Finding the pressure at which TiC (rock salt) reaches a target volume per atom

In this protocol the pressure is varied until the volume per atom of TiC (rock salt), calculated with PBE in CP2K, matches 9.86 Å³ within 0.01 Å³. Only the settings 0, 2.5, 5 and 7.5 GPa are admissible in the runs, which means that the search proceeds over these values alone.

We begin at 2.5 GPa, where the calculation yields 10.04 Å³.

As the current result is too high and pressure lowers the volume per atom, the search continues on the side this indicates, with 5 GPa. That run gives 9.95 Å³.

The linear estimate from the last two runs places the target at roughly 7.5 GPa, so the next run is made at 7.5 GPa, the nearest setting available. It gives 9.86 Å³.

That is close enough to the target, so the search stops at this point, having taken three runs.